We want the strain along [110] under uniaxial stress at which Ti4CN3 (Pm-3m) has a transverse strain of -0.16 %, give or take 0.03 %. To find it we run GFN1-xTB calculations with tblite. We're limited here, because the only settings available for a run are -1, -0.5, +0.5 and +1 %.

Beginning at +1 %, the result is -0.30 %. What we have so far is too low. Physics helps here: a crystal that is stretched in one direction usually shrinks across it. Following that, the next setting is -0.5 %, and it gives 0.14 %. From the last two runs, a straight line suggests about +0.52 %. So +0.5 % is next, being the nearest we have, and it comes out at -0.15 %. That result is within the tolerance, and the search ends.

The following table lists each of these runs, from the first one to the last.

| strain (%) | transverse strain (%) |
|---|---|
| 1 | -0.30 |
| -0.5 | 0.14 |
| 0.5 | -0.15 |